# Finding the biaxial strain in the (001) plane that gives ZnIn2Se4 (I-4) the wanted maximum zone-centre phonon frequency without LO shift

For ZnIn2Se4 (I-4), we search for the biaxial strain in the (001) plane that gives a maximum zone-centre phonon frequency without LO shift of 210 cm⁻¹ within 1 cm⁻¹, calculating each setting with PBEsol in the unnamed code. Keep in mind that calculations are available only at 0, +0.75, +1.5 and +2.25 %, so the answer has to be one of these settings.

Starting at 0 %, we find 216 cm⁻¹.

Result of the first run, at an extreme setting: too high. Settings on one side are therefore excluded, and +1.5 % is run next. It gives 210 cm⁻¹. This meets the target of 210 cm⁻¹ within the tolerance, so no further runs are needed.